The strain normal to the plane of BaSrRu2O6 (Imm2) is to be brought to 0.730 %, within 0.070 %, by choice of the biaxial strain in the (010) plane. Runs at several settings are calculated with PBE in VASP. No settings other than -1, -0.5, +0.5 and +1 % are accessible for the runs.

At -0.5 %, a value of 0.379 % is found in the first run. Because a crystal that is stretched in a plane usually gets thinner across it, a value that is too low indicates on which side the next setting should lie. The setting -1 % was taken and yielded 0.772 %. With this, the target of 0.730 % is met within the tolerance, and the search is ended.